Screening crystals that contain zinc for a target Young's modulus

We are given 14 crystals that contain zinc and need one with a Young's modulus of 68 GPa, to within 6 GPa. Candidates are calculated one by one using MACE-MPA-0+D3(BJ) in MACE 0.3.16.

Before starting, we collect the formation energy of each candidate from earlier calculations in a table.

```
candidate,formation energy (eV/atom)
Zn5TeC2 (P-62m),0.45
MgZn2Sn3O6 (Pm),-1.52
ZnBe3Se3S (R3m),-0.80
Zn2Cd2TeSe3 (Fmm2),-0.55
ZnCd4HgS6 (Pm),-0.62
Mg3ZnSe4 (P3m1),-1.10
CaZn3O4 (Pmm2),-1.91
Mg2ZnTe2S (P3m1),-0.72
ScZn2Al2InO8 (C2/m),-2.56
Zn2Al2GaInO8 (C2/m),-2.30
MgZn2Be2O5 (Cm),-2.27
Mg2Zn4GaIn3O12 (Pm),-1.84
Zn3Cd2HgTe6 (P3m1),-0.31
ScZn3InO6 (R3m),-2.02
```

For crystals that contain zinc, a higher formation energy mostly goes with a lower Young's modulus, as earlier results show. We use this to choose.

A first calculation on Mg3ZnSe4 returns 49 GPa.

Too low, then. Next is MgZn2Sn3O6, whose formation energy of -1.52 eV/atom is lower, and it yields 68 GPa.

Here we have found the crystal in question, and no further run is needed.